# Candidates from crystals that contain silicon for a given minimum direct gap

Question: which of 14 crystals that contain silicon has a minimum direct gap of 2.0 eV, within 0.2 eV? The minimum direct gap is calculated for one candidate at a time, with PBE in GPAW 26.7.0. Geometries come from an earlier relaxation with PBEsol.

The mean atomic mass, already known, is listed for each candidate:

| candidate | mean atomic mass (u) |
|---|---|
| TiSiO4 (P2_1/c) | 23 |
| LiSiNO (Pca2_1) | 16 |
| HfSi2GeO8 (Pm) | 36 |
| ZnSiAs2 (I-42d) | 61 |
| SiSnC2 (P3m1) | 43 |
| MgSiN2 (P-6m2) | 20 |
| Si3Ge5 (Pm) | 56 |
| Ga2SiGeO7 (Cm) | 32 |
| Sc2SiGeO7 (Cm) | 28 |
| ZrSiO4 (P321) | 31 |
| Zr2SiSnO8 (Pmmm) | 38 |
| Si3GeO8 (C2) | 24 |
| Si3Ge3SnC (Cm) | 54 |
| Si14GeSn (P-42m) | 37 |

Guide for the choice: in earlier results for crystals that contain silicon, a higher mean atomic mass mostly comes with a smaller minimum direct gap. Run 1 is ZrSiO4. Result: 4.6 eV. To bring the value down, Si3Ge3SnC is chosen (mean atomic mass 54 u, higher). Result: 0.3 eV. By a straight-line estimate the target lies at a mean atomic mass of about 45 u. Next is SiSnC2 (43 u), the closest left: 2.0 eV. SiSnC2 meets the target with 2.0 eV, after three runs.